**Control of density in SiO2 (P3_221) by biaxial strain in the (0001) plane**

We determine, with PET-MAD-S 1.6 calculations in UPET, the biaxial strain in the (0001) plane that brings the density of SiO2 (P3_221) to 2.58 g/cm³ within 0.01 g/cm³. Calculations are available only at -2.4, -1.2, 0, +1.2 and +2.4 %.

The first run, at 0 %, gives 2.63 g/cm³. It is known that stretching a crystal usually lowers its density. With the value so far too high, the search moves to +2.4 %, which yields 2.53 g/cm³. The last two runs, joined by a straight line, point to about +1.2 %. At +1.2 %, the nearest available setting, the result is 2.58 g/cm³. This meets the target of 2.58 g/cm³ within the tolerance, and no further runs are needed.